Tuning the electron affinity of SiO2 (rutile) through the thickness of a film with (100) faces

To find the thickness of a film with (100) faces at which SiO2 (rutile) attains an electron affinity of 4.237 eV, within 0.020 eV, we performed a series of PBE calculations with GPAW 26.7.0. Since runs are possible only at 4.2, 8.5, 12.7 and 16.9 Å, the answer is restricted to these values.

The search started from 8.5 Å, which gives a value of 4.031 eV. This value is too low, and since a single run does not show in which direction to proceed, a second calculation was performed at 4.2 Å, giving 4.231 eV. This is close enough to the target of 4.237 eV to fall within the tolerance, which ended the search.